Target: a change in volume per atom of −1.641 % ± 0.200 %. Candidates: 14 silver-doped crystals. Method: PBEsol, VASP 6.6.1, one candidate per run. The candidates and their distance to the site's neighbours, as obtained in earlier calculations, are set out below.

\begin{tabular}{lrrr}
\hline
candidate & crystal structure & defect & mean distance to neighbours (Å) \\
\hline
ScZnAlO4 & R3m & Ag-doped, cell of 28 atoms & 2.1719 \\
Mg2Sc & P6\_3/mmc & Ag-doped, cell of 24 atoms & 3.1418 \\
Re2C & P6\_3/mmc & Ag-doped, cell of 24 atoms & 2.2925 \\
Mg4AlSb & R-3m & Ag-doped, cell of 24 atoms & 3.0954 \\
MgHfB4 & Pmmm & Ag-doped, cell of 24 atoms & 2.5413 \\
Mg & hcp & Ag-doped, cell of 36 atoms & 3.0917 \\
HfZnCu2S4 & I-4 & Ag-doped, cell of 32 atoms & 2.4748 \\
SrH2 & fluorite & Ag-doped, cell of 48 atoms & 2.6735 \\
GeSnO4 & P-42\_1m & Ag-doped, cell of 24 atoms & 2.0652 \\
CoNiSn4 & P4/mmm & Ag-doped, cell of 24 atoms & 2.8018 \\
ZnAl & WC type & Ag-doped, cell of 36 atoms & 2.8066 \\
In & fcc & Ag-doped, cell of 27 atoms & 3.2248 \\
Al2CuSiN4 & P-6m2 & Ag-doped, cell of 32 atoms & 2.0037 \\
CoPtO2 & R-3m & Ag-doped, cell of 28 atoms & 2.1044 \\
\hline
\end{tabular}

The choice is guided by earlier results for silver-doped crystals: in most of them, a larger distance to the site's neighbours is accompanied by a smaller change in volume per atom.

1. The first candidate is Ag-doped Re2C, and its change in volume per atom comes out at 0.912 %.
2. Too high. Moving to a larger distance to the site's neighbours, the search takes Ag-doped ZnAl, whose distance to the site's neighbours is 2.8066 Å, and obtains −0.121 %.
3. Since the value lies above the target, Ag-doped Mg2Sc is chosen for its larger distance to the site's neighbours of 3.1418 Å. Its result is −1.966 %.
4. On a linear estimate the target corresponds to a distance to the site's neighbours of about 3.0828 Å. Among those left, Ag-doped Mg lies closest with 3.0917 Å. Its result is −1.573 %.

This crystal meets the target of −1.641 %, which concludes the search after four runs.